Finding a chosen Debye temperature among crystals of space group R-3m

Here the question is which of 9 crystals of space group R-3m gives a Debye temperature of 328.4 K. A deviation of 20.0 K is allowed. The Debye temperature is calculated candidate by candidate, using PET-OMAD-S in UPET.

We start from known values. Earlier calculations give the mean nearest-neighbour distance of all candidates, listed here.

```
candidate   mean nearest-neighbour distance (Å)
Sc2AlIn2N5                               2.2154
Pb2NCl                                   2.7044
TiTaGe2                                  2.5655
ZrHf4C5                                  2.3070
Y2MgB6                                   2.0913
RbLaS2                                   3.0129
NaYS2                                    2.7656
HfTiB2                                   2.2927
ZnSiN2                                   1.9844
```

The choice is guided by earlier results. In crystals of space group R-3m, the mean nearest-neighbour distance and the Debye temperature mostly move in opposite directions. A larger mean nearest-neighbour distance points to a lower Debye temperature.

The first candidate is ZnSiN2. Its Debye temperature comes out at 735.9 K. The value is too high. The next crystal, TiTaGe2, has a larger mean nearest-neighbour distance: 2.5655 Å. It gives 330.1 K. The search ends here. This crystal is the one sought.